I searched for the thickness of a film with (100) faces at which the ionisation energy of GeO2 (rutile) comes to 8.58 eV, with a tolerance of 0.01 eV, running PBE in GPAW. The crystal structures come from a prior PBEsol relaxation. My runs are limited to 4.4, 6.6, 8.9 and 11.1 Å, with nothing in between.

First I tried 6.6 Å. That gives 8.45 eV. The value is below the target, and with a single point I can't tell the direction, so I tried 11.1 Å next, which gives 8.32 eV. The change moved away from the target, so the next run was at 4.4 Å, in the other direction, which gives 8.58 eV. That falls inside the tolerance, and the search took three runs in total.